Calculations with LDA in CP2K were performed for one candidate at a time, to identify which of 10 crystals of space group Imm2 has a minimum direct gap of 0.43 eV within 0.09 eV. The following table lists the known mean atomic mass of each candidate.

<table>
<tr><th>candidate</th><th>mean atomic mass (u)</th></tr>
<tr><td>B5SbAs2P2</td><td>38.76</td></tr>
<tr><td>Zn5TeSeS3</td><td>62.97</td></tr>
<tr><td>Al2GaSb2As</td><td>73.69</td></tr>
<tr><td>AlGa2In2As5</td><td>77.07</td></tr>
<tr><td>Mg3Se2S</td><td>43.82</td></tr>
<tr><td>AlIn2SbP2</td><td>73.39</td></tr>
<tr><td>AlGaInAs3</td><td>72.72</td></tr>
<tr><td>ZnCd2Te3</td><td>112.17</td></tr>
<tr><td>Ge2N2O</td><td>37.85</td></tr>
<tr><td>GaIn2P3</td><td>65.38</td></tr>
</table>

Among crystals of space group Imm2, a higher mean atomic mass has mostly gone with a smaller minimum direct gap in earlier results, and the selection was made accordingly.

For AlIn2SbP2, the first candidate, the calculated minimum direct gap is 0.32 eV.

The result is too low. The next candidate, GaIn2P3, has a lower mean atomic mass (65.38 u) and gives 0.75 eV.

A straight line through the last two results puts the target at a mean atomic mass of about 71.34 u. Of the remaining candidates, AlGaInAs3 (72.72 u) comes nearest and gives 0.47 eV.

With this result within the tolerance, the search is complete. It required three runs.